### Determination of the strain along [100] under uniaxial stress that yields a target uniaxial stress in MgSiN2 (Pna2_1)

The target is a uniaxial stress of 4.71 GPa for MgSiN2 (Pna2_1), within 0.40 GPa. The corresponding strain along [100] under uniaxial stress is located by a sequence of SevenNet-0 calculations in SevenNet. The set of settings at which runs are possible is limited to -2, -1, +1 and +2 %.

The first run, at -2 %, gives -4.35 GPa. The current value is too low. It is known that more stretching needs more tensile stress. The search therefore moves to -1 %, which yields -2.19 GPa. From a linear estimate based on the last two runs, the target lies at about +2.2 %. The next run is therefore made at +2 %, the nearest available setting, and gives 4.47 GPa. Since this is within the tolerance, the search terminates here, having required three runs.

All runs discussed in this section are summarised in the table below, in the order of execution.

| strain (%) | uniaxial stress (GPa) |
|---|---|
| -2 | -4.35 |
| -1 | -2.19 |
| 2 | 4.47 |